### Finding the pressure that gives ScAgSe2 (P-3m1) a target minimum direct gap

At which pressure does the minimum direct gap of ScAgSe2 (P-3m1) reach 2.04 eV, within 0.01 eV? You answer this with GLLB-SC calculations in GPAW. The structures come from an earlier relaxation with PBEsol, not with the method used here. For this task, you pick your runs from 0, 1, 2 and 3 GPa and from nothing else.

The search begins at 0 GPa, which gives 2.10 eV.

The first value is too high, and the setting behind it already lies at the edge of the range. The remaining candidates all lie on one side, and 2 GPa comes next. It yields 1.97 eV.

The last two runs, joined by a straight line, suggest about 0.9 GPa. The closest available choice is 1 GPa, and it yields 2.03 eV.

With this result the search is complete.